The biaxial strain in the (0001) plane giving Mg (hcp) a c-axis Drude plasma energy of 7.64 eV (within 0.01 eV) is sought. Each run uses r2SCAN in the unnamed code. Runs are available only at 0, +0.5, +1 and +1.5 %.

Start at 0 %. Result: 7.81 eV. Result of the first run is above the target. That run already sat at the limit of the range, so the search can only move one way. +0.5 % gives 7.69 eV. The last step helped but did not reach the target, so +1 % is next. It gives 7.64 eV. That meets the tolerance. No further runs needed.